Using VASP 6.6.1 with LAK, we calculate the minimum direct gap of 11 crystals that contain rubidium one at a time, until one reaches 1.73 eV within 0.20 eV. Geometries were relaxed with PBEsol before the runs reported here. The candidates and their known mean atomic masses are as follows.

```
candidate            mean atomic mass (u)
Rb2IBrO6 (Cm)                        47.4
CsRbZrF6 (P3m1)                      47.1
CsRbTiF6 (P3m1)                      42.2
RbCl (CsCl type)                     60.5
RbLaMg4As4 (P2/m)                    62.1
RbLiMgF4 (P4/mmm)                    27.5
Rb4TiPtBr12 (P-3m1)                  85.8
Rb2Ge2I3Br3 (Cm)                     93.7
RbMgCuF4 (P4/mmm)                    35.6
RbTlO (P4/nmm)                      101.9
RbScO2 (R-3m)                        40.6
```

Earlier results for crystals that contain rubidium show that those with a higher mean atomic mass mostly have a smaller minimum direct gap. This guides the choice of candidates. A first run on Rb2Ge2I3Br3 yields 0.46 eV. Since the result falls short, the next pick has a lower mean atomic mass: Rb4TiPtBr12 at 85.8 u, yielding 1.77 eV. With this result, the crystal that was looked for is found after two runs.